### Locating a crystal of a given electron affinity among films that contain fluorine

Which of 11 films that contain fluorine reaches an electron affinity of 4.642 eV within 0.200 eV? We answer this by calculating each candidate in turn with LDA in VASP 6.6.1.

Previous calculations supply the band gap for each candidate, listed here.

```json
[
  {"candidate": "RbGaF4(100)", "crystal structure": "I-4m2", "film": "3.7 Å", "band gap (eV)": 4.5},
  {"candidate": "Na2YTlF8(11-20)", "crystal structure": "–", "film": "8 Å, Tl at the surface", "band gap (eV)": 3.5},
  {"candidate": "Zn3Hg3H2F10(100)", "crystal structure": "–", "film": "10 Å, H at the surface", "band gap (eV)": 0.3},
  {"candidate": "ZnHgF4(100)", "crystal structure": "Cmmm", "film": "10.5 Å", "band gap (eV)": 1.3},
  {"candidate": "MgF2(001)", "crystal structure": "rutile", "film": "4.5 Å", "band gap (eV)": 5.7},
  {"candidate": "PbClF(100)", "crystal structure": "P4/nmm", "film": "8.0 Å", "band gap (eV)": 3.6},
  {"candidate": "SrF2(110)", "crystal structure": "fluorite", "film": "8.0 Å", "band gap (eV)": 5.8},
  {"candidate": "Zn3Hg3Cl2F10(100)", "crystal structure": "–", "film": "10 Å, Cl at the surface", "band gap (eV)": 0.4},
  {"candidate": "NaYF4(11-20)", "crystal structure": "–", "film": "8 Å, Y at the surface", "band gap (eV)": 6.1},
  {"candidate": "RbLaF4(11-20)", "crystal structure": "R-3m", "film": "8.3 Å", "band gap (eV)": 6.0},
  {"candidate": "CdF2(110)", "crystal structure": "fluorite", "film": "11.2 Å", "band gap (eV)": 2.9}
]
```

The search draws on earlier results for films that contain fluorine, in which the electron affinity is mostly smaller where the band gap is larger.

We begin with Zn3Hg3Cl2F10(100), which gives 6.572 eV.

Too high. The next candidate, Na2YTlF8(11-20), has a larger band gap (3.5 eV) and yields 4.596 eV.

This crystal meets 4.642 eV, and the search concludes.